Which of 10 crystals of space group R3m that contain nitrogen has a minimum direct gap of 3.75 eV, within 0.10 eV? The minimum direct gap is calculated with r2SCAN in VASP, one candidate at a time. Each candidate has a volume per atom from earlier calculations. These are listed below.

\begin{tabular}{lr}
\hline
candidate & volume per atom (Å³) \\
\hline
AlSbPN & 18.4 \\
HfSiGe4N8 & 10.3 \\
Al3B4N7 & 7.9 \\
CaZnIN & 19.5 \\
Y2Sc2GaN5 & 12.3 \\
B5P3N2 & 9.4 \\
GaBN2 & 8.6 \\
YScIn2N4 & 12.9 \\
ScBN2 & 10.1 \\
Sc4GaN5 & 13.9 \\
\hline
\end{tabular}

The choice of the next candidate follows a trend from earlier results for crystals of space group R3m that contain nitrogen: where the volume per atom is larger, the minimum direct gap is mostly smaller.

1. The first candidate is Y2Sc2GaN5. Its minimum direct gap comes out as 1.63 eV.
2. Below target, so the next candidate is Al3B4N7, with a smaller volume per atom of 7.9 Å³. It gives 4.66 eV.
3. By a linear estimate, the target corresponds to a volume per atom of about 9.2 Å³. Among the remaining crystals, B5P3N2 at 9.4 Å³ is closest. It gives 1.37 eV.
4. Fitting a straight line to the last two points places the target near a volume per atom of 8.3 Å³. GaBN2, with 8.6 Å³, is nearest among those left and yields 3.76 eV.

The crystal meets the criterion, so no further candidate is needed. Total: four runs.